Band gap as the selection criterion among crystals that contain rubidium

The aim was to find which of 10 crystals that contain rubidium had a band gap of 1.31 eV, within 0.06 eV. The band gap was calculated for one candidate at a time with RPBE in Quantum ESPRESSO 7.5. The geometries came from an earlier relaxation with PBEsol.

For all candidates, the mean atomic mass was known beforehand:

| candidate | mean atomic mass (u) |
|---|---|
| Rb2S3N2O3 (Pm) | 34 |
| Rb2AgSbO4 (P2_1/m) | 58 |
| Rb2AgAsO4 (P2_1/m) | 52 |
| Rb2LuYMg8Sb8 (C2/m) | 80 |
| Rb4PBr (P-6m2) | 75 |
| RbLuMg4Sb4 (P2/m) | 84 |
| Rb2Ca2BrCl5 (Cmmm) | 51 |
| RbYMg4Sb4 (P2/m) | 76 |
| Rb4PF (P-6m2) | 65 |
| Rb4PCl (P-6m2) | 68 |

Among crystals that contain rubidium, a higher mean atomic mass had mostly gone with a smaller band gap in earlier results. The search used this as a guide, within crystals that contain rubidium only.

1. For Rb4PCl, the first candidate, the result was 0.35 eV.
2. Too low. A lower mean atomic mass was sought, and Rb2AgAsO4, at 52 u, gave 1.74 eV.
3. A straight line through the two latest results set the target near a mean atomic mass of 57 u, so Rb2AgSbO4, at 58 u, was calculated next. It gave 1.30 eV.

This was the crystal sought, and the search for 1.31 eV ended after three runs.